Using PBE calculations in VASP 6.6.1, one crystal at a time, we look among 14 crystals that contain tellurium for an effective hole mass of 0.642 mₑ, within 0.020 mₑ. For each candidate, the minimum direct gap has been calculated before, and we gather these values in the table below.

```
candidate	minimum direct gap (eV)
Mg5HgTe4Se2 (P3m1)	0.65
Mg4Te2SeS (R3m)	1.55
MgHgTeSe (Pmm2)	0.38
Cd3Pb3Te4Se2 (P3m1)	0.60
GeSn2Te2Se (P3m1)	0.38
Li8Te3O (Pm-3m)	1.66
NaCuTe2H2 (Pccm)	1.35
Mg4TeSe3 (R3m)	1.52
Mg2Zn2TeSeS2 (P1)	1.44
Zn4HgTeSe4 (Imm2)	0.37
MgCd3Te4 (Amm2)	0.92
BiSbTe3 (Pmc2_1)	0.63
GaHgTeSe (C2)	1.11
K2Hg3Ge2Te8 (C2)	0.70
```

The search is guided by a trend seen in earlier results for crystals that contain tellurium. In these, the ones with a larger minimum direct gap mostly have a larger effective hole mass as well.

1. The first candidate is MgHgTeSe, and its effective hole mass comes out as 0.134 mₑ.
2. That falls short, so we pick a candidate with a larger minimum direct gap, namely Mg2Zn2TeSeS2 (1.44 eV), which yields 0.438 mₑ.
3. The value lies below the target, so the next candidate should have a larger minimum direct gap. We take Li8Te3O, with 1.66 eV, and obtain 0.632 mₑ.

This crystal is therefore the one we were looking for.